Task: find the pressure that brings the lattice parameter a of LiAu2Sb2 (I4/mmm) to 4.486 Å. The result may deviate by 0.010 Å. We compute with PET-OMat-S in UPET. We can run the calculation at 0, 0.5, 1, 1.5 and 2 GPa, and at no other setting.

First run: at 0 GPa, the value is 4.521 Å. The value so far is too high. We know that pressure usually shortens the lattice parameters. The next setting is therefore 1 GPa. It gives 4.422 Å.

From the last two runs, a straight line gives about 0.35 GPa. We take 0.5 GPa, the nearest setting. It returns 4.464 Å. The search ends without a match. Neighbouring settings 0 GPa and 0.5 GPa bracket the target 4.486 Å. Both results lie outside the tolerance. Setting 0.5 GPa comes closest, with 4.464 Å. Interpolating between the two gives about 0.31 GPa.